# Matching a target maximum zone-centre phonon frequency without LO shift within a set of crystals that contain sulfur

The task is to pick, from 13 crystals that contain sulfur, a crystal whose maximum zone-centre phonon frequency without LO shift is 582 cm⁻¹, within 10 cm⁻¹. The maximum zone-centre phonon frequency without LO shift is computed with SevenNet-0+D3(BJ) in SevenNet 0.13.0, one candidate after another.

Earlier calculations give the mean nearest-neighbour distance for every candidate, listed below.

| candidate | structure | mean nearest-neighbour distance (Å) |
|---|---|---|
| Si4SN4O | Cm | 1.74 |
| HfPtSe2S2 | Pm | 2.47 |
| LiBS2 | I-42d | 2.05 |
| AuBS2 | I-42d | 2.06 |
| GaSBr | Pmmn | 2.44 |
| WMoS4 | P-6m2 | 2.41 |
| Zr3HfS8 | P-43m | 2.57 |
| Zr3HfSe6S2 | Pm | 2.62 |
| InS | P-6m2 | 2.53 |
| Bi3SbS6 | R3m | 2.76 |
| Hf3TiS8 | P2/m | 2.49 |
| CrMoS4 | P-6m2 | 2.35 |
| In4TeSeS2 | R3m | 2.64 |

Earlier results for crystals that contain sulfur suggest that a larger mean nearest-neighbour distance usually goes with a lower maximum zone-centre phonon frequency without LO shift, and we use that to guide the choice.

For the first calculation I took Zr3HfS8. The result is 340 cm⁻¹.

Too low, so the next choice is CrMoS4, whose mean nearest-neighbour distance is smaller at 2.35 Å. The result is 426 cm⁻¹.

Drawing a straight line through the last two points, the target corresponds to a mean nearest-neighbour distance near 1.95 Å. The nearest remaining crystal is LiBS2 (2.05 Å), which gives 586 cm⁻¹.

This crystal matches the target within tolerance, which ends the search.